Matching a target mean nearest-neighbour distance in AlNi (CsCl type) through the shear strain between [001] and [110]

Which shear strain between [001] and [110] brings the mean nearest-neighbour distance of AlNi (CsCl type) to 2.452 Å, give or take 0.004 Å? The calculations below, done with r2SCAN in the unnamed plane-wave code, settle it. Keep in mind that calculations could only be done for 0, +2.25, +4.5 and +6.75 %.

First try: 0 %, which gives 2.479 Å. With the first run at the end of the range already too high, the search could only move one way. Running +2.25 % gave 2.453 Å. With that, the target is met within tolerance and no further runs are needed.